Search over pressure for a wanted change in volume per atom of NiAgAsBr (R3m)

What pressure brings the change in volume per atom of NiAgAsBr (R3m) to −4.75 %, within 0.30 %? This was settled by calculations with PBE, using GPAW. The answer has to be looked for among 1.5, 3, 4.5 and 6 GPa, since runs are possible at these settings only.

First, a run at 1.5 GPa was made, giving −2.53 %. Since the first run already used an extreme setting and its value came out too high, the search could only continue in one direction. The next run was made at 4.5 GPa, which gave −6.67 %. By a linear estimate through the last two runs, about 3.1 GPa would be needed. At 3 GPa, the nearest setting available, −4.72 % was obtained. The tolerance is met by this value, so the search was concluded.